### Matching a target minimum direct gap within crystals of space group Pm that contain sulfur

Which of 8 crystals of space group Pm that contain sulfur has a minimum direct gap of 0.585 eV, within 0.060 eV? The minimum direct gap is calculated for one candidate at a time with PBE in VASP. Earlier calculations provide the formation energy for all candidates, shown in the table.

```
candidate    formation energy (eV/atom)
Zr2SbAs3S12                       −0.44
KNaH2S2                           −0.71
Ga2In2SeS3                        −0.51
Sn2TeS                            −0.31
BaZn4Pb7S12                       −0.70
Cd2Pb2Se3S                        −0.51
Mg3Zn2CdS6                        −1.07
GaTlTeS                           −0.22
```

Among crystals of space group Pm that contain sulfur, a higher formation energy has mostly gone with a smaller minimum direct gap in earlier results, and the search uses this as a guide.

The calculation for GaTlTeS, the first candidate, gives 0.429 eV.

Too low, so Sn2TeS is tried next, with a lower formation energy of −0.31 eV/atom. Its result is 0.588 eV.

This crystal is the one that was looked for, so the search ends after two runs.